The question is which of 12 crystals of three elements has a formation energy of -1.042 eV/atom, within 0.060 eV/atom. The formation energy is calculated for one candidate at a time with revPBE in SIESTA.

From earlier calculations, the mean nearest-neighbour distances of the candidates are as follows.

| candidate | structure | mean nearest-neighbour distance (Å) |
|---|---|---|
| Co3IrSi4 | R3 | 2.361 |
| ScGaN2 | P3m1 | 2.025 |
| BaRu2P2 | I4/mmm | 2.573 |
| ScInO3 | cubic perovskite | 2.213 |
| Al3As2N | Imm2 | 2.130 |
| CsHg4As3 | P4/mmm | 2.927 |
| NbWMo3 | Fmm2 | 2.748 |
| CoNi4Si10 | R-3m | 2.346 |
| Zr2HfO6 | C2 | 1.966 |
| GaInS3 | R3c | 2.470 |
| MnCd3O4 | P4/mmm | 2.373 |
| TaNbC2 | P-6 | 2.170 |

For crystals of three elements, earlier results point to a link: a larger mean nearest-neighbour distance usually comes with a higher formation energy. The search uses this as a guide.

For CsHg4As3, the first candidate, the formation energy comes out as -0.251 eV/atom. Too high. Next comes NbWMo3, whose mean nearest-neighbour distance is smaller, at 2.748 Å, and its result is -0.047 eV/atom. Contrary to expectation, the value for NbWMo3 is further from the target, showing that the mean nearest-neighbour distance is not the only factor. The search continues from here. With the result too high, MnCd3O4 is chosen for its smaller mean nearest-neighbour distance of 2.373 Å. It yields -1.048 eV/atom. That value lies close enough to -1.042 eV/atom, and this crystal ends the search after three runs.